**Finding the pressure that gives LiNiSO (R3m) a set lattice parameter a**

The task: find the pressure that gives LiNiSO (R3m) a lattice parameter a of 3.027 Å, within 0.006 Å. We calculate with PBE in SIESTA. The runs exist for 0, 4, 8 and 16 GPa, and for no other settings.

Run one uses 4 GPa and yields 3.063 Å. Physics points the way here: pressure usually shortens the lattice parameters. With the value too high, we pick 16 GPa. The result is 2.980 Å.

The last two runs give a linear estimate of about 9.2 GPa. We choose 8 GPa, the closest setting, and find 3.031 Å. This meets the target of 3.027 Å. The search ends.